The aim was to find the biaxial strain in the (0001) plane at which the volume per atom of Ga2In2Sb3P (R3m) reached 31.92 Å³, within 0.07 Å³. Each run was a PET-OMat-S calculation in UPET. The settings open to the runs were limited to -1, 0, +1 and +2 %.

The search began at 0 %, which gave 30.97 Å³. At this point the result was too low. It is known that stretching a crystal usually gives it more volume, so the search moved to +1 %. This gave 31.42 Å³. From the last two runs, a linear estimate placed the target near +2.1 %. The closest setting that could be used was +2 %, where the value was 31.90 Å³. The target of 31.92 Å³ was reached at +2 %, with 31.90 Å³, after three runs.